### Finding the share of Zn replaced by Hg that gives ZnTe (zinc blende) a chosen volume per atom

Calculations with PBEsol in SIESTA 5.4.2 locate the share of Zn replaced by Hg at which the volume per atom of ZnTe (zinc blende) comes to 34.602 Å³, accepting a deviation of 0.300 Å³. We compute this quantity only at 0, 25, 50, 75 and 100 %.

The search begins at 0 %, which yields 28.804 Å³. Because the first run sits at an extreme setting and its value falls short of the target, every remaining candidate lies on one side. The next run uses 25 % and yields 30.250 Å³.

Since the step points in the right direction but is too small, the next run is at 50 %. It yields 31.744 Å³. Drawing a straight line through the two latest results places the target at about 98 %. At the nearest setting, 100 %, we find 34.739 Å³. The result meets the tolerance, and no further runs are needed.